Search over biaxial strain in the (0001) plane for GaCuO2 (P6_3/mmc), target density 6.410 g/cm³ within 0.010 g/cm³, using PET-OMAD-S in UPET. The settings are limited to -1.5, -1, -0.5 and 0 %.

Run 1, at 0 %, gives 6.289 g/cm³.
Value too low. Because stretching a crystal usually lowers its density, the search moves to -0.5 %. Result: 6.339 g/cm³.
A straight line through the last two runs reaches the target near -1.21 %. The nearest available setting is -1 %, which gives 6.389 g/cm³.
The step went the right way but not far enough. -1.5 % gives 6.441 g/cm³.
-1.5 % and -1 % are neighbouring settings, and the target of 6.410 g/cm³ falls between their results, yet neither result is within tolerance. The search ends without a match. The closest result is 6.389 g/cm³, for -1 %. Linear interpolation puts the target at about -1.20 %.